Which of 9 films that contain hafnium has an electron affinity of 2.5 eV, within 0.2 eV? The electron affinity is calculated with PBE in SIESTA 5.4.2, one candidate at a time.

The band gap of each candidate is known from earlier calculations and is listed below.

```
candidate	crystal structure	film	band gap (eV)
HfSiO4(001)	P2_1/c	7.5 Å	3.2
ZrHfO4(010)	P2_1/m	7.2 Å	3.6
HfSn3O8(010)	Cmmm	10.3 Å	0.8
HfC(10-10)	P6_3mc	9.8 Å	0.2
HfO2(001)	–	13 Å, O at the surface	3.4
Zr3Hf2O10(100)	–	9 Å, Hf at the surface	3.1
Hf2Ti2SO7(100)	–	8 Å, S at the surface	2.8
HfGeO4(010)	Cmmm	10.0 Å	0.6
Hf2Ti2SeO7(100)	–	8 Å, Se at the surface	2.6
```

In earlier results for films that contain hafnium, the electron affinity is mostly smaller when the band gap is larger. This relation is used to select the next candidate.

The first candidate is Hf2Ti2SeO7(100), with a calculated electron affinity of 4.4 eV. With the result too high, the search turns to a larger band gap. HfO2(001), with 3.4 eV, gives 2.2 eV. From a straight line through the last two results, the target corresponds to a band gap of about 3.3 eV. The nearest candidate left is HfSiO4(001), with 3.2 eV. It gives 2.4 eV. This crystal therefore meets the criterion, and the search stops after three runs.